For CsSrBr3 (Pnma), the biaxial strain in the (001) plane is varied until the minimum direct gap comes to 4.27 eV, within 0.02 eV. The calculations use PBE in CP2K. Runs are possible at 0, +1, +2 and +3 % only.

Run 1, at 0 %: 4.39 eV. The value from the first run, taken at a range limit, exceeds the target. The search continues on the one open side with +2 %, which gives 4.32 eV.

A linear estimate from the last two runs puts the target near +3.4 %. The next run is at +3 %, the closest setting available, and gives 4.24 eV. No setting meets the tolerance. +2 % and +3 % are neighbours and bracket the target of 4.27 eV, but neither result is close enough. The closest is +3 %, with 4.24 eV. Linear interpolation between the two reaches 4.27 eV at about +2.6 %.